Using PET-OMat-S in UPET 0.3.1, the volume per atom of 10 crystals that contain caesium is calculated one at a time until one comes to 43.843 Å³, within 0.600 Å³.

Here are the candidates with their mean atomic masses, which are known in advance:

```
candidate    structure  mean atomic mass (u)
CsPbCl3           Amm2                 89.29
Cs2NaBiI6       I4/mmm                125.92
Cs2NiBrCl5        I4mm                 64.63
Cs3SbAsI9         P3m1                124.11
Cs3RbGa4S8          C2                 63.72
CsYBr2Cl2          R3m                 75.42
Cs5KZnSe4           Cc                 98.63
Cs2InAgBr6       Fm-3m                 96.79
CsRbPb2Cl6      P4/mmm                 84.55
Cs2Li2Br3Cl       P4mm                 69.36
```

The choice was guided by earlier results for crystals that contain caesium, where those with a higher mean atomic mass mostly had a larger volume per atom.

Starting with CsRbPb2Cl6, the result was 37.453 Å³. Too low, so the search moved to a higher mean atomic mass. The next candidate, Cs5KZnSe4 with 98.63 u, gave 41.049 Å³. The result lies below the target. The next candidate was Cs3SbAsI9, with a higher mean atomic mass of 124.11 u, and it gave 47.883 Å³. The short version is that the search found nothing. Its guiding rule and the values we have so far point to a mean atomic mass between 98.63 u and 124.11 u for the crystal we are after. Among the candidates still untried, none has a value in that interval. Of everything we computed, Cs5KZnSe4 was nearest, at 41.049 Å³.